### CdPbO2 (P4mm): adjusting pressure to reach a set minimum direct gap

The question was at which pressure the minimum direct gap of CdPbO2 (P4mm) reaches 2.354 eV, within 0.030 eV. We answered it with HSE06@PBE calculations in GPAW. All calculations started from structures that had been relaxed with rev-vdW-DF2. Calculations could be set up at 0, 1.5, 3, 4.5 and 6 GPa and at no other settings.

Starting at 0 GPa, we obtained 3.008 eV. After the first run at the end of the range gave too high a value, the only settings left were on one side of it. We ran 3 GPa next. The result was 2.655 eV. Drawing a straight line through the last two results put the target near 5.6 GPa. The closest setting we could use was 6 GPa. It gave 2.343 eV. That result met the target of 2.354 eV, and no further runs were made.